**Tuning the lattice parameter c of Sb2Te3 (R-3m) by share of Sb replaced by Bi**

For Sb2Te3 (R-3m), the share of Sb replaced by Bi is sought that gives a lattice parameter c of 10.81 Å, with a tolerance of 0.01 Å. All runs use r2SCAN+D4 in VASP 6.6.1. Only the settings 0, 25, 50, 75 and 100 % are available for the calculations.

Run 1, at 0 %, gives 10.69 Å. Since the result at the extreme setting was already too low, the search continues on the one remaining side with 25 %, which gives 10.73 Å.

Drawing a straight line through the two latest results puts the target near 75 %, so the next run is at 75 %. It gives 10.81 Å. With this result inside the tolerance, the search is concluded.